I look among 10 films that contain magnesium for one with a surface energy of 0.38 J/m², within 0.01 J/m². Each candidate is calculated separately with MEAM in LAMMPS 22 Jul 2025.

From earlier calculations I already know the mean nearest-neighbour distance of every candidate:

<table>
<tr><th>candidate</th><th>crystal structure</th><th>film</th><th>mean nearest-neighbour distance (Å)</th></tr>
<tr><td>LiMg2(10-10)</td><td>R32</td><td>9.5 Å</td><td>2.9537</td></tr>
<tr><td>MgAl5(010)</td><td>C2/m</td><td>7.3 Å</td><td>2.7780</td></tr>
<tr><td>Li2Mg(100)</td><td>Cmcm</td><td>12.2 Å</td><td>2.8450</td></tr>
<tr><td>LiMg(110)</td><td>CsCl type</td><td>19.4 Å</td><td>2.9356</td></tr>
<tr><td>MgAl7(11-20)</td><td>R-3m</td><td>7.2 Å</td><td>2.7738</td></tr>
<tr><td>CaMg2(10-10)</td><td>P6_3/mmc</td><td>10.8 Å</td><td>3.1942</td></tr>
<tr><td>Li5Mg(10-10)</td><td>P-62m</td><td>4.6 Å</td><td>2.9618</td></tr>
<tr><td>Li3Mg2(001)</td><td>C2/m</td><td>8.9 Å</td><td>2.8709</td></tr>
<tr><td>Li4Mg(100)</td><td>C2/m</td><td>13.7 Å</td><td>2.8569</td></tr>
<tr><td>MgAl4(10-11)</td><td>R-3m</td><td>10.1 Å</td><td>2.8151</td></tr>
</table>

Among films that contain magnesium, earlier results show that a larger mean nearest-neighbour distance mostly comes with a lower surface energy. So I use the mean nearest-neighbour distance to decide which candidate to try. Starting with MgAl7(11-20), I find 0.81 J/m². Too high. The next candidate should have a larger mean nearest-neighbour distance, so I pick Li5Mg(10-10) (2.9618 Å), which gives 0.38 J/m². It matches the target of 0.38 J/m² within the tolerance, so this is the crystal I was looking for.